Which of 13 crystals of space group Cm that contain nitrogen has a band gap of 2.471 eV, within 0.100 eV? We calculate the band gap one candidate at a time with PBE in CP2K. Structures used here come from earlier relaxations with PBEsol. For every candidate, the mean atomic mass is known beforehand and given below.

```
candidate     mean atomic mass (u)
Ga6PN5                        43.3
Y2Sc3AlN6                     35.3
Y3AlGaN5                      43.3
AlInBN3                       32.4
Zr5Hf2CN6                     64.9
ZrHfMo2N4                     64.7
Sc2AlInN4                     36.0
TiTaCN                        63.7
YAl3Ga2N6                     32.8
YAl3N4                        28.2
Y3AlGa2In2N8                  48.4
YSc2AlGaN5                    34.6
GaIn7Sb7N                    108.7
```

Among crystals of space group Cm that contain nitrogen, a higher mean atomic mass has mostly gone with a smaller band gap in earlier results, and the search uses this as a guide. We begin with AlInBN3, which gives 1.808 eV. The value is short of the target, so we pick YAl3N4, whose mean atomic mass is lower at 28.2 u. The calculation gives 2.513 eV. That meets the target of 2.471 eV within the tolerance. The search ends here, after two runs.